Selecting from crystals that contain zinc by effective hole mass

This section searches 8 crystals that contain zinc for one with an effective hole mass of 0.284 mₑ, within 0.030 mₑ, calculating one candidate at a time with PBE+D3(BJ) in SIESTA.

Known values of band gap, from earlier calculations, are collected in the table below for all candidates.

| candidate | structure | band gap (eV) |
|---|---|---|
| ZnSiN2 | Pna2_1 | 3.699 |
| Mg2ZnO3 | P-3m1 | 3.147 |
| MgZn6O7 | Imm2 | 1.103 |
| Zn7Se6S | Imm2 | 1.466 |
| MgZn3Te4 | Pmm2 | 1.524 |
| Mg2Zn2Cd2S5O | Cm | 1.362 |
| MgZn3TeS3 | P3m1 | 0.454 |
| ZnIn2Te4 | I-42m | 0.648 |

Since earlier results for crystals that contain zinc show a larger effective hole mass mostly where the band gap is larger, the candidates are chosen with this in mind.

Starting with ZnSiN2, the calculation gives 1.181 mₑ.

For MgZn6O7, chosen for its smaller band gap of 1.103 eV after a result that was too high, the calculation gives 0.562 mₑ.

Since the result is too high, the next candidate has a smaller band gap. MgZn3TeS3, with 0.454 eV, gives 0.299 mₑ.

Since the result falls within the tolerance of the target, this crystal is the answer and the search ends.